For ZrHfV2Si4 (Pmm2), the pressure is varied until the lattice parameter b equals 7.15 Å within 0.01 Å. Each run uses PBEsol in VASP 6.6.1. Runs are possible only at the following settings: 0, 2.5, 5 and 10 GPa.

Run 1 is made at 5 GPa. Result: 7.18 Å. With the result too high, the search turns to the side indicated by physics: pressure usually shortens the lattice parameters. Accordingly, 10 GPa is run next and returns 7.11 Å. Between 5 GPa and 10 GPa there is no further setting, and the target of 7.15 Å lies between their two results. Neither result is within the tolerance. The best available result is 7.18 Å for 5 GPa. A straight line through both results crosses 7.15 Å at about 7.1 GPa.